The task is to determine the pressure at which the lattice parameter a of TlPbI3 (cubic perovskite) reaches 6.2197 Å, within 0.0400 Å. This is addressed by calculations with PBE in Quantum ESPRESSO. Calculations are available only at the following settings: 0, 2, 4 and 6 GPa.

A first calculation at 0 GPa yields 6.3372 Å.

The value so far is too high. Since pressure usually shortens the lattice parameters, the next run uses 2 GPa, which gives 6.1256 Å.

The neighbouring settings 0 GPa and 2 GPa give results on either side of 6.2197 Å, and both miss the tolerance. The best available setting is therefore 2 GPa, with 6.1256 Å. On a straight line between the two results, the target corresponds to about 1.1 GPa.